**Which of the films that contain oxygen has the electron affinity we want?**

Among 13 films that contain oxygen, we want one whose electron affinity comes to 4.50 eV, within 0.10 eV. The calculations use PBE in VASP, one candidate at a time.

Before we start, it helps to look at the band gap of each candidate. These values come from earlier calculations:

```
candidate	crystal structure	film	band gap (eV)
Ga2O3(0001)	R-3c	4.5 Å	2.2
TiWO4(001)	P2/c	9.8 Å	0.5
LaLu2ScO6(11-20)	–	8 Å, Sc at the surface	2.7
Ca4ZnO5(110)	I4/m	21.1 Å	2.3
Mg5Zn2O7(110)	–	10 Å, Zn at the surface	1.1
Ni2O3(0001)	R-3c	4.4 Å	0.4
Zn3GeO4(11-20)	R3m	6.8 Å	0.8
InCuO2(11-20)	R3m	3.5 Å	0.8
LiLaTiO4(100)	P4/nmm	9.4 Å	2.3
Ta2O5(110)	Cmmm	7.4 Å	2.8
GeSnO4(010)	P2_1/c	9.9 Å	1.0
ScInCu2O4(11-20)	P-3m1	5.0 Å	0.5
Mg3Zn2O5(110)	I4/mmm	4.3 Å	2.1
```

We can use a trend seen in earlier results for films that contain oxygen. Those with a larger band gap mostly have a smaller electron affinity, which tells us where to look. First we calculate Ca4ZnO5(110) and get an electron affinity of 1.31 eV. To bring the value up, we go to a crystal with a smaller band gap: Ni2O3(0001), at 0.4 eV. This gives 5.05 eV. We are above the target, which points to a larger band gap. The next candidate is Zn3GeO4(11-20), with a band gap of 0.8 eV, and it gives 4.49 eV. This is the one we were after, with the target of 4.50 eV met, and the search ends after three runs.